Screening films with (100) faces for a given ionisation energy

The search covers 13 films with (100) faces, with the goal of an ionisation energy of 7.299 eV to within 0.100 eV. Candidates are calculated one by one with r2SCAN as implemented in VASP 6.6.1. Values of the mean nearest-neighbour distance for the candidates are known from earlier calculations and are collected below.

| candidate | crystal structure | film | mean nearest-neighbour distance (Å) |
|---|---|---|---|
| SnPb2Se3(100) | I4/mmm | 8.6 Å | 2.848 |
| ZrO2(100) | Pca2_1 | 7.9 Å | 2.026 |
| Cs2PdI6(100) | I4/mmm | 13.8 Å | 2.978 |
| HfNbNO3(100) | P2_1 | 9.9 Å | 1.975 |
| Sc5InN6(100) | C2/m | 14.3 Å | 2.168 |
| AlGa2SbAs2(100) | I-4m2 | 4.1 Å | 2.431 |
| Zn3TeSeS(100) | Imm2 | 6.1 Å | 2.390 |
| HfGeO4(100) | Cmmm | 9.7 Å | 1.899 |
| SnPb2Te2Se(100) | Imm2 | 6.7 Å | 3.008 |
| Tl2CdGeTe4(100) | I-42m | 8.3 Å | 2.845 |
| Ga5As2P3(100) | C2 | 17.5 Å | 2.396 |
| Ti2PdPtSi2(100) | Pmn2_1 | 3.8 Å | 2.495 |
| Ga2AsN(100) | Pmn2_1 | 7.1 Å | 2.037 |

In earlier results for films with (100) faces, those with a larger mean nearest-neighbour distance mostly had a lower ionisation energy. The search relies on this trend when choosing candidates.

Starting with SnPb2Te2Se(100), the search obtains an ionisation energy of 4.309 eV. The result lies below the target, so the search turns to Sc5InN6(100), whose mean nearest-neighbour distance of 2.168 Å is smaller. Its calculated value is 3.541 eV. The result for Sc5InN6(100) moved away from the target, against the rule of thumb, so the mean nearest-neighbour distance is not the only factor that matters. The search continues. Since the result is below the target, a crystal with a smaller mean nearest-neighbour distance is chosen next. This is HfGeO4(100), whose mean nearest-neighbour distance is 1.899 Å, and its result is 8.044 eV. The last two results, joined by a straight line, indicate a mean nearest-neighbour distance of about 1.944 Å. The next candidate is therefore HfNbNO3(100), whose mean nearest-neighbour distance of 1.975 Å is closest, and the calculation gives 7.283 eV. Since this result is within the tolerance of the target value, the search among the candidates is complete.